Finding the biaxial strain in the (0001) plane that gives Ag2AuSn (P3m1) a chosen mean nearest-neighbour distance

The mean nearest-neighbour distance of Ag2AuSn (P3m1) is to be brought to 2.8703 Å, within 0.0007 Å, by choosing the biaxial strain in the (0001) plane. PBEsol calculations in GPAW are used. Calculations are available only at 0, +0.5, +1 and +1.5 %.

The first run, at 0 %, gives 2.8855 Å. A result that is too high at an extreme setting leaves settings on one side only. The search therefore continued with +0.5 %. This run gave 2.8791 Å. A linear estimate from the last two runs puts the target near +1.19 %. The closest setting is +1 %, which gives 2.8744 Å. The last two runs define a straight line. It meets the target at about +1.44 %. The next run is at +1.5 %, the nearest setting. The result is 2.8707 Å. The value is within the tolerance of the target, so the search stopped.